### Screening crystals that contain strontium for a wanted volume per atom

Question: which of 16 crystals that contain strontium has a volume per atom of 29.7 Å³, within 0.7 Å³? The volume per atom is calculated for one candidate at a time, with PET-MAD-S 1.6 in UPET. Known mean atomic masses of the candidates:

\begin{tabular}{lrr}
\hline
candidate & structure & mean atomic mass (u) \\
\hline
SrLiAlF6 & P312 & 26 \\
SrCdF4 & R-3m & 46 \\
SrW2O6 & C2/m & 61 \\
Sr2TiTaO6 & P4/mmm & 50 \\
BaSrBrN & R3m & 80 \\
SrTaNb2C6 & Cm & 53 \\
SrCaTi2O6 & Cmcm & 32 \\
SrAl2Si2 & P-3m1 & 40 \\
SrSbP & P4/nmm & 80 \\
Sr2YTaF12 & C222 & 42 \\
Sr2ScTaO6 & P4/mmm & 50 \\
SrInN & P4\_2/mmc & 72 \\
SrHfBi2Sb2 & Aem2 & 155 \\
SrTiSnPbO6 & R3m & 56 \\
SrCaCd4Sb4 & P-3m1 & 106 \\
SrCu2O3 & Cmmm & 44 \\
\hline
\end{tabular}

Guide for the choice: in earlier results for crystals that contain strontium, mean atomic mass and volume per atom mostly rise together.

For SrW2O6, taken first, the volume per atom is 14.0 Å³.

The result lies below the target. The next candidate therefore has a higher mean atomic mass: SrCaCd4Sb4, at 106 u, which gives 29.8 Å³.

It meets the target of 29.7 Å³. This is the crystal sought.